Among 9 films with (001) faces, we are looking for one whose ionisation energy is 5.45 eV, to within 0.05 eV. Each candidate is calculated in turn with PBEsol in GPAW.

Earlier calculations give us a starting point: the band gap of each candidate, shown in the table below.

```
candidate,crystal structure,film,band gap (eV)
CaF2(001),Pnma,3.5 Å,7.5
BeO(001),P4_2/mnm,12.1 Å,6.0
LiI(001),–,"15 Å, Li at the surface",4.3
TiO2(001),I4_1/amd,12.0 Å,1.4
RbCl(001),rock salt,16.3 Å,4.8
Sc3Al2N5(001),–,"11 Å, Al at the surface",0.2
BaI2(001),Pnma,15.9 Å,3.7
ZrS2(001),P2_1/c,12.4 Å,1.0
CaCl2(001),–,"10 Å, Ca at the surface",5.1
```

Earlier results show that, for films with (001) faces, the ionisation energy is mostly higher where the band gap is larger. This is the rule we use to pick candidates.

Starting with Sc3Al2N5(001), we find an ionisation energy of 5.38 eV.

That is too low, so next we take a crystal with a larger band gap: ZrS2(001), whose band gap is 1.0 eV. It gives 5.44 eV.

This crystal matches the target of 5.45 eV, so the search ends after two runs.